Matching a required elastic constant C33 within crystals of space group I4/mcm

Among 10 crystals of space group I4/mcm, a crystal with an elastic constant C33 of 63.0 GPa (tolerance 10.0 GPa) is sought. Candidates are calculated one after the other with SevenNet-0 using SevenNet.

Values of the mean nearest-neighbour distance are available for all candidates from earlier calculations. They are set out in the following table.

```
candidate  mean nearest-neighbour distance (Å)
V2Co                                     2.406
In2Co                                    2.705
Ba3HfO5                                  2.318
Cd2Pd                                    2.812
Hf2Co                                    2.696
PdSi2                                    2.417
Ta2Co                                    2.574
KBa4Bi3O                                 2.975
CoMo2                                    2.484
Cs3MgBr5                                 3.048
```

In earlier results for crystals of space group I4/mcm, the mean nearest-neighbour distance and the elastic constant C33 mostly change in opposite directions: a larger mean nearest-neighbour distance is accompanied by a lower elastic constant C33. The choice of candidates follows this trend.

A first calculation is made for V2Co, giving 305.4 GPa.

The value exceeds the target. Next, KBa4Bi3O is chosen for its larger mean nearest-neighbour distance (2.975 Å), and 31.8 GPa is obtained.

As the value lies below the target, In2Co is selected, having a smaller mean nearest-neighbour distance of 2.705 Å. It gives 69.3 GPa.

This crystal is accordingly taken as the one that was looked for, and no further crystals are examined.